Searching crystals of space group C2 that contain tin for a target bulk modulus

Which of 15 crystals of space group C2 that contain tin had a bulk modulus of 79.53 GPa, within 2.00 GPa? To find out, we calculated the bulk modulus of one candidate at a time, using PET-OMat-S in UPET 0.3.1. The mean nearest-neighbour distance of each candidate was already known from earlier calculations. We listed these values in the table below.

```
candidate       mean nearest-neighbour distance (Å)
Si11Sn                                        2.381
Cd2Sn2As3P                                    2.610
In4CuAuSn4                                    2.802
Zn2Sn2As3P                                    2.479
CoCu2SnTe4                                    2.587
Sn9Pb                                         3.084
Ag2HgSnSe2S2                                  2.547
Tl2CuAgSn4P8                                  2.470
Si3GeSn2N8                                    1.803
Cd2CuAg3Sn2Se8                                2.571
Cd2Cu3AgSn2Se8                                2.503
Si2Ge3Sn6Pb                                   2.674
TiSn3Se2S6                                    2.540
ZnCuAgSnSe4                                   2.498
In2CuAuSn6                                    2.809
```

Among crystals of space group C2 that contain tin, a larger mean nearest-neighbour distance had mostly gone together with a lower bulk modulus in earlier results. This pattern helped us decide which candidate to try.

As the first candidate we took Tl2CuAgSn4P8. The result was 56.67 GPa. This was too low, so next we chose a crystal with a smaller mean nearest-neighbour distance: Si11Sn, whose mean nearest-neighbour distance is 2.381 Å. It gave 80.63 GPa. This was the crystal we had been looking for, so the search stopped here.